In this example we had 9 crystals that contain titanium and wanted to find one with a density of states near the Fermi level of 0.42 states/eV per atom, within 0.01 states/eV per atom. We calculated the density of states near the Fermi level with PBE+rVV10L in VASP, one candidate at a time. The structures used here came from an earlier relaxation with r2SCAN. Before starting, we collected the known mean atomic mass of each candidate in a table.

| candidate | structure | mean atomic mass (u) |
|---|---|---|
| HfTiNbN3 | I4mm | 60.2 |
| TiAl6Ru3 | Amm2 | 51.3 |
| TiWO4 | Cmmm | 49.3 |
| Ti2VCN2 | I4mm | 31.1 |
| HfTiMo2C4 | C2/m | 58.3 |
| Ti2MoCN2 | I4mm | 38.6 |
| TiWSi4 | Amm2 | 57.3 |
| Ti2NbCN2 | I4mm | 38.1 |
| HfTiWC2 | R3m | 86.8 |

Our choice was guided by earlier results for crystals that contain titanium. In those, a higher mean atomic mass had mostly come with a lower density of states near the Fermi level. The search started with TiWO4. The calculation gave 0.60 states/eV per atom. The result was above the target. We therefore picked HfTiWC2, with a higher mean atomic mass of 86.8 u, and got 0.32 states/eV per atom. The result was below the target. We therefore picked HfTiNbN3, with a lower mean atomic mass of 60.2 u, and got 0.33 states/eV per atom. The last value was too low, so we looked for a lower mean atomic mass. With 51.3 u, TiAl6Ru3 fit, and it gave 0.42 states/eV per atom. This crystal met the target of 0.42 states/eV per atom within the tolerance, so we stopped.